Which of 12 crystals of space group F-43m has a maximum atomic spin moment of 4.19 μB, within 0.09 μB? We calculate the maximum atomic spin moment for one candidate at a time with HSE06 in the unnamed code.

The following table summarises what earlier calculations tell us about the volume per atom of each candidate.

| candidate | volume per atom (Å³) |
|---|---|
| BaCaInRuO6 | 13.2 |
| MnCoAuGe | 15.5 |
| MnCoPtGe | 14.0 |
| Fe2PtSi | 12.9 |
| Fe2RuSn | 14.5 |
| FeCoRuGe | 12.6 |
| GaFe2Pt | 13.5 |
| Fe2CoGe | 12.1 |
| BaCaGaRuO6 | 12.0 |
| MnCoRhGe | 13.1 |
| BaCaAlRuO6 | 11.5 |
| Fe2PtPb | 16.2 |

Earlier results for crystals of space group F-43m show that those with a larger volume per atom mostly have a larger maximum atomic spin moment, and we use this to guide the choice.

The first candidate is FeCoRuGe, and its maximum atomic spin moment comes out as 3.36 μB. To bring the result up, we choose MnCoPtGe, whose volume per atom is larger at 14.0 Å³. The calculation gives 4.13 μB. So this is the crystal in question, and no further candidates need to be checked.